### Tuning the ionisation energy of Bi2TeSe2 (single layer) by biaxial strain in its plane

Using GPAW with HSE06@PBE, we search for the biaxial strain in its plane giving Bi2TeSe2 (single layer) an ionisation energy of 6.31 eV, within 0.01 eV. Before these calculations, the crystal structures were relaxed with PBE. We can run at -1.5, -0.75, 0, +0.75 and +1.5 % only.

Starting at 0 %, the calculation yields 6.27 eV. This lies below the target. A second run at +1.5 % sets the direction and gives 6.35 eV.

A straight line through the last two runs reaches the target at about +0.75 %. The nearest available setting is +0.75 %, which gives 6.31 eV. That is close enough to the target of 6.31 eV, and the search stops here.